Target: a band gap of 3.4 eV ± 0.2 eV, sought among 8 crystals of space group R3. Each candidate is a separate RPBE calculation in SIESTA. The crystal structures had been relaxed beforehand with PBE, not with the method used for these calculations. The candidates and their previously known mean atomic mass are listed here.

| candidate | mean atomic mass (u) |
|---|---|
| TiIn3O6 | 48.8 |
| Al3GaO6 | 24.7 |
| MgZnSiGeO6 | 28.6 |
| Sc3GaO6 | 30.1 |
| Al7In2Ni6 | 51.4 |
| LuAl2GaO6 | 39.5 |
| Zn2GeSnO6 | 41.8 |
| Li7SbO6 | 19.0 |

Among crystals of space group R3, a higher mean atomic mass has mostly gone with a smaller band gap in earlier results. The search used this as a guide.

1. The first candidate is Al7In2Ni6, with a band gap of 0.0 eV.
2. With the result too low, the next choice is MgZnSiGeO6, which has a lower mean atomic mass (28.6 u). The calculation gives 3.5 eV.

The result lies within the tolerance, which makes this the crystal being looked for.